Sought: the biaxial strain in the (001) plane at which LiInO2 (I4_1/amd) has a static permittivity of 18.0, within 0.5. Calculated with PBEsol in VASP. Runs are possible only at the following settings: -3, -1.5, 0, +1.5 and +3 %.

First run at 0 %: 22.8. Too high, with no direction known from one run. A second run at +1.5 % yields 24.0. The last step went the wrong way. On the other side, −1.5 % gives 21.1. Taking the last two runs as a straight line, the target falls at about −4.7 %. The closest setting available, −3 %, yields 18.2. That is close enough to the target, so the search stops here.